The task is to identify which of 10 crystals that contain niobium has a formation energy within 0.0400 eV/atom of 0.2396 eV/atom, calculating the formation energy with PW91 in VASP for one candidate at a time. Earlier calculations already provide the volume per atom for each candidate. These values are:

| candidate | volume per atom (Å³) |
|---|---|
| ScNb2 (P6_3/mmc) | 19.408 |
| NbCu (NiAs type) | 16.787 |
| Ti3Nb3Al2C4 (P-3m1) | 13.149 |
| Nb2Al (P6_3/mmc) | 17.322 |
| Zr2TaNbN4 (P-6m2) | 11.450 |
| Nb6AlIn (Pm-3) | 18.198 |
| Nb3Al (Pm-3n) | 17.526 |
| TaNbCN (P-6) | 12.068 |
| NbC (rock salt) | 11.479 |
| Nb2C (CdI2 type) | 14.187 |

The search draws on a trend seen earlier for crystals that contain niobium: a larger volume per atom mostly comes with a higher formation energy.

Candidate 1, Zr2TaNbN4, yields -1.4066 eV/atom. The result falls short of the target. Moving to a larger volume per atom, we take ScNb2 (19.408 Å³), which gives 0.2652 eV/atom. The search therefore ends: this is the crystal sought.